Which of 11 crystals of space group P1 has a band gap of 1.7 eV, within 0.1 eV? The band gap is calculated for one candidate at a time with LDA in GPAW. The structures used here are those obtained from an earlier relaxation with r2SCAN+D3(BJ).

The mean atomic mass of each candidate is already known and is listed below.

```
candidate   mean atomic mass (u)
In4SeS3                    79.30
GeSnSe2S2                  68.90
P8TeSe11                   62.20
HfW2MoSe8                 106.16
Be4I5Br3                   75.86
GeSn3Se4S4                 72.74
In4Se3S                    91.03
P8Se11S                    57.43
TeH2O3                     29.60
Ge3SnSe4S4                 65.06
H2SeO3                     21.50
```

Earlier results for crystals of space group P1 show that those with a higher mean atomic mass mostly have a smaller band gap. This relation guides the choice of the next candidate.

For the first candidate, In4SeS3, the band gap comes out as 1.0 eV.

Being too low, the last result points to a lower mean atomic mass. GeSnSe2S2, with 68.90 u, is calculated next and gives 1.4 eV.

The straight line through the two most recent results reaches the target near a mean atomic mass of 61.10 u. P8TeSe11, with 62.20 u, is the closest candidate left. Its result is 1.5 eV.

Drawing a straight line through the last two points gives a mean atomic mass of approximately 48.80 u. Among the candidates not yet calculated, P8Se11S (57.43 u) is nearest, and it gives 1.7 eV.

This candidate satisfies the target within the tolerance, which completes the search after four runs.